**Finding the strain along [010] under uniaxial stress that gives WSiGe (Cm) the wanted volume per atom**

Our question is this: which strain along [010] under uniaxial stress brings the volume per atom of WSiGe (Cm) to 14.72 Å³, to within 0.02 Å³? To find out, we run calculations with MACE-MPA-0 in MACE 0.3.16. The available settings are 0, +1, +2 and +3 %, and runs can only be done at these values.

At 0 %, the first calculation gives 14.40 Å³. Our result is too low, so we need to move the setting. We know that stretching a crystal usually gives it more volume. That points us to +1 %, which gives 14.50 Å³.

With a straight line through the two latest results, we expect the target near +3.2 %. The nearest setting we have is +3 %, and there we get 14.71 Å³. We have hit the target of 14.72 Å³ closely enough, so no more runs are needed. In total the search took three runs.